We screen 11 films with (11-20) faces for a surface energy of 2.698 J/m², allowing 0.040 J/m², with sequential PBEsol calculations in CP2K 2026.2. The following table collects the mean nearest-neighbour distance of each candidate as obtained in earlier calculations.

```
candidate	crystal structure	film	mean nearest-neighbour distance (Å)
GeTe(11-20)	R3m	8.3 Å	2.8173
SnPbSeS(11-20)	R3m	8.5 Å	2.7307
CdSe(11-20)	NiAs type	6.1 Å	2.5900
KPtS6I(11-20)	P312	9.2 Å	2.3696
AlAs(11-20)	wurtzite	4.0 Å	2.4243
AlInSbP(11-20)	P3m1	4.3 Å	2.4607
Ca2BrN(11-20)	R-3m	3.7 Å	2.3954
NiAs(11-20)	NiAs type	5.5 Å	2.3392
PtTeSe(11-20)	P3m1	7.8 Å	2.5237
NbVCO(11-20)	R3m	4.6 Å	2.0091
GeSnTeSe(11-20)	R3m	10.5 Å	2.7087
```

The choice of candidates follows a trend seen in earlier results for films with (11-20) faces. In these, a larger mean nearest-neighbour distance usually comes with a lower surface energy.

The first candidate is CdSe(11-20), whose surface energy comes out at 0.421 J/m². The result lies below the target, which points to NbVCO(11-20) with its smaller mean nearest-neighbour distance of 2.0091 Å. It yields 2.715 J/m². The value matches the target of 2.698 J/m² within the tolerance, so this crystal ends the search after two runs.